Out of 8 crystals of three elements, I wanted one whose band gap came to 0.90 eV within 0.03 eV. I ran PBEsol calculations in GPAW, one candidate after another. The geometries came from an earlier relaxation with r2SCAN+rVV10.

The table below gives the known mean atomic mass of each candidate.

```
candidate         mean atomic mass (u)
SnPbTe2 (Amm2)                   145.3
Ge3PbS4 (Pm)                      69.2
Pb2TeSe (Pmn2_1)                 155.2
Ge3PbSe4 (Pm)                     92.6
Ge2SeS (Pm)                       64.1
HfPdSe4 (P2/m)                   100.1
Ge3PbTe4 (Pm)                    116.9
GeSnSe2 (P2_1/m)                  87.3
```

I relied on a trend seen in earlier results for crystals of three elements: a higher mean atomic mass mostly came with a smaller band gap.

The first candidate was Ge3PbTe4, and its band gap came out as 0.15 eV. Since the value was too low, I went for Ge2SeS, with a lower mean atomic mass of 64.1 u. It came out at 0.91 eV. With this crystal inside the tolerance, the search was complete after two runs.